**SrTiO3 (cubic perovskite): setting uniaxial stress by strain along [111] under uniaxial stress**

Target for SrTiO3 (cubic perovskite): uniaxial stress of −8.0 GPa, tolerance 0.8 GPa. The setting varied is strain along [111] under uniaxial stress. Calculations use PBE in VASP 6.6.1. Only -3, -1.5, +1.5 and +3 % are open for calculation.

At +1.5 % the result is 3.9 GPa. As more stretching needs more tensile stress, a value that is too high calls for a step toward −1.5 %. That run gives −4.2 GPa. The last two runs put the target at about −2.9 % on a straight line. The closest setting, −3 %, gives −8.5 GPa. This result is close enough to −8.0 GPa, and the search ends.